This search looks for the biaxial strain in the (0001) plane that brings the mean nearest-neighbour distance of AlGa5As6 (R3) to 2.470 Å (tolerance 0.001 Å). Calculations use PBEsol in the unnamed plane-wave code. The available settings are limited to 0, +1.2, +2.4 and +3.6 %, and the answer must be sought among these.

The first run, at 0 %, gives 2.448 Å. +2.4 % is the next setting to try, since the current value is too low and stretching a crystal usually moves its atoms apart. It comes out at 2.467 Å. Right direction, not far enough yet. Next is +3.6 %: 2.470 Å. This falls within the tolerance of the target, and the search ends after three runs.

Here are all the runs from above, in the order they were made:

| strain (%) | mean nearest-neighbour distance (Å) |
|---|---|
| 0 | 2.448 |
| 2.4 | 2.467 |
| 3.6 | 2.470 |